### How the biaxial strain in the (001) plane controls the minimum direct gap of ZnGeN2 (P2_1/c)

Using SIESTA and LDA, we look for the biaxial strain in the (001) plane at which the calculated minimum direct gap of ZnGeN2 (P2_1/c) equals 1.84 eV, allowing a deviation of 0.01 eV. The crystal structures used here had been relaxed beforehand with PBEsol. The set of possible settings is fixed: runs can be made at -1.5, -0.75, 0, +0.75 and +1.5 %, but not at any other value.

A first run at 0 % gives a value of 1.79 eV. That is below the target, but one point is not enough to know in which direction to move. A second run at +1.5 % gives 1.69 eV. A linear estimate from the last two runs puts the target at roughly -0.75 %. The nearest setting available is -0.75 %, which gives 1.82 eV. The result improved but did not reach the target, so we continue to -1.5 %, where the calculation gives 1.84 eV. This lies within the tolerance of the target, so the search ends here.